Exercise: which of 14 crystals that contain oxygen has a minimum direct gap of 5.81 eV, within 0.20 eV? The minimum direct gap is calculated one candidate at a time with GLLB-SC in GPAW. The crystal structures were relaxed beforehand with r2SCAN. For all candidates, the mean atomic mass is available beforehand:

```
candidate   structure  mean atomic mass (u)
Ta2O5            C2/c                 63.13
WMo2TeO12          P4                 43.46
Al2SiO5          Pnnm                 20.26
KSrCO3F         P-6m2                 29.39
Ge2N2O         Cmc2_1                 37.85
Mg4SiGeO8        P3m1                 23.28
Na3In2CoO6       C2/m                 37.79
In2O3            C2/m                 55.53
SnO2         P4_2/nmc                 50.24
YAl3O6           C2/m                 26.58
ZrO2           Pca2_1                 41.07
Mg2SiO4          Pnma                 20.10
TaVO5            Pnma                 44.56
SnSiO4           P2_1                 35.13
```

Among crystals that contain oxygen, a higher mean atomic mass mostly goes with a smaller minimum direct gap, according to earlier results. The search uses this rule.

Start with SnO2. The result is 3.10 eV.

The result falls short of the target. We therefore choose SnSiO4, whose mean atomic mass is lower (35.13 u), and obtain 5.94 eV.

The result meets the target of 5.81 eV, so this is the crystal that was looked for.